Finding the share of Sn replaced by Hf that gives SnSeS (single layer) a target lattice parameter b

The aim of this search is to find the share of Sn replaced by Hf at which the lattice parameter b of SnSeS (single layer) reaches 19.4645 Å, within 0.0100 Å. The question is answered with PBEsol calculations in SIESTA 5.4.2. The calculations are possible at the settings 0, 33.3, 66.7 and 100 % and at no others.

The search begins at 66.7 %, where the result is 19.2173 Å.

Because the result is too low and a single run cannot reveal the direction to take, a further calculation follows at 0 %. It gives 19.4955 Å.

The runs at 0 % and 66.7 % fall on either side of the target, and so 33.3 %, lying between them, is chosen next. It yields 19.4677 Å.

This is within the tolerance, and the search ends here after three runs.

The runs discussed so far are summarised in the table below, which keeps the order in which they were performed.

| share replaced (%) | b (Å) |
|---|---|
| 66.7 | 19.2173 |
| 0 | 19.4955 |
| 33.3 | 19.4677 |